Among 11 crystals that contain sulfur, the one with a cohesive energy of 4.206 eV/atom, within 0.050 eV/atom, is sought. The cohesive energy is calculated for one candidate at a time, with r2SCAN in VASP 6.6.1. The crystal structures were relaxed beforehand with HSE06. This is a different method. The mean atomic mass is already known for each candidate. It is listed below.

```
candidate,structure,mean atomic mass (u)
LiBS2,I-42d,20.47
PbS,rock salt,119.63
ZnS,wurtzite,48.72
AgBS2,I-42d,45.70
AgCSN,R3m,41.49
MgCdS2,P-4m2,50.21
LiAgB2S4,I-4,33.08
AlCdAsS,R3m,61.59
MgS,zinc blende,28.18
AlCuS2,R-3m,38.66
CdS,rock salt,72.23
```

Earlier results are available for crystals that contain sulfur. They show that those with a higher mean atomic mass mostly have a lower cohesive energy, and the candidates are chosen accordingly.

For AgBS2, taken first, a cohesive energy of 4.058 eV/atom is found.

Too low a value is found. Next comes AlCuS2, whose mean atomic mass is lower, at 38.66 u. The result is 4.187 eV/atom.

This is the crystal that was looked for, and the search ends.